At what biaxial strain in the (001) plane does the density of CaZnAg (C2/m) come to 5.64 g/cm³? A result within 0.01 g/cm³ is accepted, and each run is made with PET-OMAD-S in UPET 0.3.1. Only a limited set of settings is available for the calculations, namely -1.5, -0.75, 0, +0.75 and +1.5 %.

A first run is made at 0 %, and a value of 5.59 g/cm³ is obtained. It is known that stretching a crystal usually lowers its density. With the current value too low, the setting is therefore moved to -1.5 %, and 5.67 g/cm³ is obtained. If the last two points are joined by a straight line, the target is met at roughly -0.94 %. At -0.75 %, the nearest setting that can be used, the result is 5.63 g/cm³. This value is accepted, as it lies within the tolerance of the target.